Among 12 crystals that contain molybdenum, we look for a longitudinal speed of sound of 5.17 km/s within 0.09 km/s, computing each candidate with PET-OMat-S in UPET 0.3.1. The mean atomic mass is already known for every candidate. The table lists it:

| candidate | mean atomic mass (u) |
|---|---|
| Ta3Ir4MoSi4 (Pm) | 126.7 |
| TaCo4Mo (F-43m) | 85.4 |
| Ta2Mo3 (R-3m) | 129.9 |
| PdMoSi2 (P4/mmm) | 64.6 |
| Ti2Mo2CN (I-4m2) | 52.3 |
| AlMo3 (Pm-3n) | 78.7 |
| TiNbMoC2 (R3m) | 52.1 |
| HfMoN2 (P312) | 75.6 |
| CrW2MoC4 (Cm) | 70.5 |
| NbCoMo (Ima2) | 82.6 |
| CrMoN2 (P6_3/mmc) | 44.0 |
| NbCo6Mo (P-6m2) | 67.8 |

Among crystals that contain molybdenum, a higher mean atomic mass has mostly gone together with a lower longitudinal speed of sound in earlier results, and the search makes use of this.

We begin with NbCoMo and find 5.84 km/s. To lower the result, we pick TaCo4Mo, whose mean atomic mass is higher at 85.4 u. The calculation gives 5.66 km/s. Too high. Next comes Ta3Ir4MoSi4, with a higher mean atomic mass of 126.7 u. We obtain 5.25 km/s. This crystal matches the target of 5.17 km/s, and the search stops after three runs.